CHGNet 0.3.0 calculations in the chgnet package are used to find, among 8 crystals of space group Cmmm, one with a Young's modulus of 221 GPa. A result within 5 GPa counts as a match. Candidates are calculated one by one. The table lists the mean nearest-neighbour distance of each candidate, taken from earlier calculations.

\begin{tabular}{lr}
\hline
candidate & mean nearest-neighbour distance (Å) \\
\hline
NbGaSe2O2 & 2.2425 \\
Re2MoO9 & 1.8978 \\
TaSbO4 & 2.0502 \\
TaRuO4 & 2.0167 \\
AuPd3 & 2.8241 \\
MgCoF4 & 2.0221 \\
SnSiO4 & 1.8497 \\
HfTi2NbO8 & 2.0126 \\
\hline
\end{tabular}

Among crystals of space group Cmmm, those with a larger mean nearest-neighbour distance mostly have a lower Young's modulus. The search uses this as a guide. The search starts with HfTi2NbO8. The result is 174 GPa. Below the target. The search turns to SnSiO4, whose mean nearest-neighbour distance is 1.8497 Å, a smaller value. Its result is 224 GPa. That is close enough to 221 GPa. This crystal is the one looked for.